The task is to find, among 8 crystals that contain barium, a crystal with an elastic constant C44 of 34 GPa, to within 1 GPa. Each candidate is calculated separately with r2SCAN in the unnamed plane-wave code. Previous calculations provide the volume per atom of each candidate. The table lists them.

```json
[
  {"candidate": "BaAl2 (cubic Laves)", "volume per atom (Å³)": 25.67},
  {"candidate": "Ba2Fe2Se2Cl2O (I4/mmm)", "volume per atom (Å³)": 22.35},
  {"candidate": "BaMnF6 (Fm-3m)", "volume per atom (Å³)": 21.12},
  {"candidate": "BaSe (rock salt)", "volume per atom (Å³)": 36.71},
  {"candidate": "BaTe (rock salt)", "volume per atom (Å³)": 44.04},
  {"candidate": "BaInBO3F2 (P-62c)", "volume per atom (Å³)": 13.32},
  {"candidate": "Ba2AlOsSe6 (Fm-3m)", "volume per atom (Å³)": 25.19},
  {"candidate": "BaSrGe2O6 (P4/mmm)", "volume per atom (Å³)": 11.50}
]
```

For crystals that contain barium, earlier results link a larger volume per atom to a lower elastic constant C44 in most cases. The choice of candidates follows this rule. The search begins with Ba2AlOsSe6, which gives 24 GPa. We need a higher value and therefore a smaller volume per atom. The next candidate, BaMnF6 (21.12 Å³), yields 4 GPa. The result for BaMnF6 moved away from the target, against the rule of thumb. The volume per atom is therefore not all that counts, and the search goes on. We need a higher value and therefore a smaller volume per atom. The next candidate, BaInBO3F2 (13.32 Å³), yields 34 GPa. The result matches the target of 34 GPa, so this is the crystal sought. The search ends after three runs.